The aim is to identify which of 15 crystals of space group R3m has an effective hole mass of 1.257 mₑ, within 0.040 mₑ. The effective hole mass is calculated for one candidate at a time, using PBE in VASP. The following table gives the band gap of each candidate, taken from previous calculations.

| candidate | band gap (eV) |
|---|---|
| ScAuSeS | 0.77 |
| Mg2Zn5CdO8 | 0.36 |
| Zn4Te3Se | 0.60 |
| Mg2Zn5CdS8 | 1.71 |
| Y2Sc2InN5 | 0.62 |
| Al2GaIn4P7 | 0.73 |
| Mg2Zn5CdSe8 | 0.96 |
| ScAlO3 | 3.98 |
| Mg4Zn3O7 | 2.17 |
| MgZn3CdTe5 | 0.83 |
| KCrSeS | 1.04 |
| Al5Ga2As5P2 | 1.13 |
| Mg2Zn3Cd2Se7 | 0.85 |
| Mg3Cd5SeS7 | 1.37 |
| Si9Ge | 0.57 |

The selection of candidates is guided by earlier results for crystals of space group R3m, in which a larger band gap mostly goes with a larger effective hole mass.

The first calculation is carried out for ScAuSeS and yields an effective hole mass of 0.242 mₑ.

As the result is too low, a candidate with a larger band gap is taken next. For Mg4Zn3O7 (2.17 eV), the calculation gives 1.234 mₑ.

This crystal is therefore the one sought, and the search ends after two runs.